A wanted density for Ni3PdSi2 (P-3m1) by adjusting the pressure

The aim is the pressure at which Ni3PdSi2 (P-3m1) has a density of 8.314 g/cm³, to within 0.010 g/cm³. Calculations use PBEsol in SIESTA. Only the settings 0, 1.5, 3, 4.5 and 6 GPa are available for calculation, and no values in between can be run.

Starting at 0 GPa, the result is 8.138 g/cm³. It is known that pressure raises the density. Because the current value is too low, the next run used 1.5 GPa and obtained 8.202 g/cm³. The last two runs, joined by a straight line, point to about 4.1 GPa. At 4.5 GPa, the nearest available setting, the result is 8.313 g/cm³. This is within the tolerance. The search is complete after three runs.